Tuning the density of Mg5Zn3O8 (R3m) by biaxial strain in the (0001) plane

Goal: the biaxial strain in the (0001) plane at which the density of Mg5Zn3O8 (R3m) reaches 4.953 g/cm³, within 0.008 g/cm³. Calculations use rigid-ion Morse in LAMMPS. Calculations can be done for -2.25, -1.5, -0.75 and 0 % and for no other settings.

Starting point: -1.5 %. Result: 5.053 g/cm³. Current value: too high. Since stretching a crystal usually lowers its density, the search moves toward -0.75 %. The run at -0.75 % gives 5.001 g/cm³. By a straight line through the last two results, the target lies near -0.06 %. 0 % is the closest setting available. It yields 4.949 g/cm³. The target was 4.953 g/cm³. This result is within the tolerance. No further runs are needed.